The aim is to find, among 10 crystals of four elements, one with a mean nearest-neighbour distance of 2.72 Å within 0.03 Å. Candidates are calculated one at a time with PBEsol in Quantum ESPRESSO.

The table below gives the known mean atomic mass of every candidate.

| candidate | structure | mean atomic mass (u) |
|---|---|---|
| Na2TaNbO6 | Pm | 42 |
| BaSrAsI | R3m | 107 |
| BaCaBr2F2 | R3m | 63 |
| Ti4Zn3SnO12 | Im-3 | 35 |
| ZnCdHgTe3 | Imm2 | 127 |
| Ba2YNbO6 | Fm-3m | 55 |
| Mg2HgTe2Se | I-4m2 | 97 |
| La2TaNbO8 | P2 | 57 |
| Ti2GeSnO8 | P3 | 35 |
| NiCuAgSn | F-43m | 87 |

Among crystals of four elements, a higher mean atomic mass has in earlier results mostly gone with a larger mean nearest-neighbour distance. The search makes use of this. Starting with NiCuAgSn, the result is 2.68 Å. This is too low, so a crystal with a higher mean atomic mass is taken next: Mg2HgTe2Se, whose mean atomic mass is 97 u. It gives 2.70 Å. This crystal is the one sought, and the search ends here.